The search here runs through 10 crystals that contain tellurium, looking for a longitudinal speed of sound of 3.8 km/s within 0.1 km/s. Each candidate is calculated in turn with PBEsol, using VASP.

Already on hand for all candidates is the mean atomic mass, given below.

```
candidate            mean atomic mass (u)
TaNbTe8 (P422)                        129
K3TeF (Pm-3m)                          53
SnPb3Te3Se (P4/mmm)                   150
Mg4TeSe2S (I-42m)                      52
Mg3CdTe2Se2 (Pmmm)                     75
MgZnTeSe (R3m)                         74
Cd5TeSeS3 (R3m)                        86
Cd3HgTe3S (Pm)                        119
Mg2TeSe (Pmn2_1)                       64
Cd4Te3Se (P4/mmm)                     114
```

For crystals that contain tellurium, earlier calculations suggest that the longitudinal speed of sound is mostly lower when the mean atomic mass is higher. The choice of candidates follows that trend. To begin, MgZnTeSe is calculated. Its longitudinal speed of sound is 4.0 km/s. Above the target, then. Next in line is Cd5TeSeS3, chosen for its higher mean atomic mass of 86 u, and it gives 3.8 km/s. That matches the target of 3.8 km/s, so this crystal is the one sought.